I searched for the biaxial strain in the (001) plane at which the mean nearest-neighbour distance of LiGaSeS (I2_12_12_1) comes to 2.3894 Å, with a tolerance of 0.0005 Å, running CHGNet 0.3.0 in the chgnet package. I can only run the calculations at -1.5, -0.75, 0, +0.75 and +1.5 %, so the answer has to come from one of those settings.

I started at -0.75 % and got 2.3836 Å. So far the value is too low. We know that stretching a crystal usually moves its atoms apart, so the next setting I tried was 0 %. It gave 2.3861 Å.

Linearly, the last two runs point to about +0.99 %. I used +0.75 %, the nearest available setting, which comes out at 2.3893 Å. Since this is within the tolerance, I ended the search here.